The question addressed is at which biaxial strain in the (0001) plane the minimum optical phonon frequency of Sb (R-3m) comes to 99 cm⁻¹, within 1 cm⁻¹. It is answered with PBEsol calculations in the unnamed plane-wave code. The available settings are limited to -1, 0, +1 and +2 %.

The first run, at 0 %, gives 92 cm⁻¹.

A second run at -1 % is needed, because the first value is too low and one run gives no direction. It yields 99 cm⁻¹. The result is close enough to 99 cm⁻¹, so the search is ended. In total, two runs were made.